A survey of crystals that contain potassium for a prescribed minimum direct gap

The search covers 14 crystals that contain potassium, of which one with a minimum direct gap of 6.2 eV, to within 0.3 eV, is required. Each candidate is calculated individually with G0W0@PBE in ABINIT. Prior to these calculations, all structures were relaxed with r2SCAN.

Each candidate is listed below with its mean atomic mass, which does not need to be calculated.

```
candidate,mean atomic mass (u)
KSnI3 (cubic perovskite),107.70
K2IBr (P4/mmm),71.25
KBr (rock salt),59.50
K2Se (antifluorite),52.39
KF (rock salt),29.05
KCl (rock salt),37.27
KCl (CsCl type),37.27
KMgAs (P4/nmm),46.11
KLi2Sb (Heusler),43.68
KI (CsCl type),83.00
K3Bi (Fm-3m),81.57
K3I2Cl (P-3m1),67.76
K2ICl (P4/mmm),60.14
KICl2 (R-3m),59.22
```

Previous results for crystals that contain potassium indicate that the minimum direct gap is mostly smaller where the mean atomic mass is higher. This relation informs the selection.

1. KBr is calculated first and gives 6.9 eV.
2. Since the value exceeds the target, the next candidate should have a higher mean atomic mass. The choice falls on K3I2Cl (67.76 u), which gives 6.0 eV.

Accordingly, this is the crystal that was looked for, and no further candidates need be examined.